## The biaxial strain in the (0001) plane required for a given minimum direct gap of Al2AsP (P3m1)

The aim is to establish the biaxial strain in the (0001) plane for which the minimum direct gap of Al2AsP (P3m1) lies within 0.03 eV of 1.74 eV. To this end, runs at several settings were made with WC in Elk. Structural relaxation preceded these calculations and was carried out with PBE. It should be understood that results can be obtained solely at 0, +1, +2 and +3 %.

The search begins at 0 %, where the value obtained is 1.79 eV. The first run used a setting at one end of the available range, and its result was too high. Only settings on one side therefore remain, and the next run uses +2 %, which gives 1.50 eV. Since the results at 0 % and +2 % lie on either side of the target, a setting between them, +1 %, is chosen next. The value obtained is 1.65 eV. No available setting meets the tolerance. The results for 0 % and +1 %, which are neighbours, enclose the target of 1.74 eV, and linear interpolation between them places it at about +0.4 %. The nearest result is that of 0 %, namely 1.79 eV.